For ZnS (wurtzite), we look for the biaxial strain in the (11-20) plane that gives a mean nearest-neighbour distance of 2.2976 Å within 0.0010 Å. The mean nearest-neighbour distance is calculated with PBEsol, using Quantum ESPRESSO. Runs can be done at -3, -2, -1 and 0 %, and at no other setting.

We start at 0 %. The result is 2.3169 Å. The next run uses -2 % and gives 2.2974 Å. This choice follows from two facts: the value so far is too high, and stretching a crystal usually moves its atoms apart. This result is within the tolerance, and the search ends after two runs. Interpolated between the runs, the setting that gives exactly 2.2976 Å is about -1.98 %.